We searched 9 crystals that contain arsenic for a volume per atom of 16.23 Å³ (tolerance 0.60 Å³), calculating one candidate after another with LDA in VASP. Each candidate's mean atomic mass, already known, is given below.

```
candidate	mean atomic mass (u)
SbAs (R3m)	98.3
B6As (R-3m)	20.0
CaPd2As2 (I4/mmm)	80.6
Ta3Au2AsO13 (Cm)	64.2
GaInAs2 (P-4m2)	83.6
InAs (wurtzite)	94.9
ZrRuAs (P-62m)	89.1
SrCu2As2 (I4/mmm)	72.9
In3As (ReO3 type)	104.8
```

Going by earlier results for crystals that contain arsenic, candidates with a higher mean atomic mass should mostly have a larger volume per atom, so the choice is made on that basis.

Starting with In3As, we obtain 42.87 Å³. The result is above the target, so we moved to B6As, whose mean atomic mass is lower at 20.0 u. It gives 8.98 Å³. Since the value falls short, we chose Ta3Au2AsO13, with a higher mean atomic mass of 64.2 u, and obtained 13.44 Å³. From the last two runs, a linear estimate points to a mean atomic mass of about 91.8 u. ZrRuAs, with 89.1 u, is closest among the rest and yields 15.82 Å³. That identifies the crystal sought, and no further candidates are needed.